We determine the strain along [0001] under uniaxial stress for which the volume per atom of CuAuSn2 (P-3m1) comes to 20.209 Å³, within 0.010 Å³, by a sequence of calculations with PET-OMAD-S in UPET. At settings other than -3.6, -2.4, -1.2 and 0 %, no runs could be done.

At 0 %, the first calculation yields 20.277 Å³. It is known that stretching a crystal usually gives it more volume. With the current value too high, the search therefore moves to -1.2 %, where the result is 20.206 Å³. The result 20.206 Å³ at -1.2 % lies within the tolerance. The search ends after two runs.